For YTiGe (P4/nmm), the question was at which biaxial strain in the (001) plane its strain normal to the plane would equal 0.789 %, within 0.200 %. It was answered with MACE-MPA-0 calculations run in MACE. The calculations could be set up only at the following settings: -2.4, -1.2, +1.2 and +2.4 %.

The first run, at +2.4 %, gave -1.455 %.

The last value was too low. The next setting, -1.2 %, was taken from the side indicated by the fact that a crystal that is stretched in a plane usually gets thinner across it, and the run gave 0.799 %. The result matched the target of 0.789 % within the tolerance, and no further runs were made.